## Setting the minimum direct gap of InBiTeS2 (Imm2) through the pressure

For InBiTeS2 (Imm2), we look for the pressure giving a minimum direct gap of 0.8 eV, accepting results within 0.1 eV. The calculations use PBE in the unnamed code. The workflow supports runs at the following settings only: 0, 1, 2 and 4 GPa.

Starting at 4 GPa gives a value of 0.5 eV. With the first run at the limit of the range giving too low a value, the remaining settings all lie on one side of it. Of these, 1 GPa is taken next. The result is 1.2 eV.

Drawing a straight line through the two most recent points suggests about 2.7 GPa. The closest setting that can be used is 2 GPa, yielding 0.8 eV. The result is close enough to 0.8 eV, and the search stops here after three runs.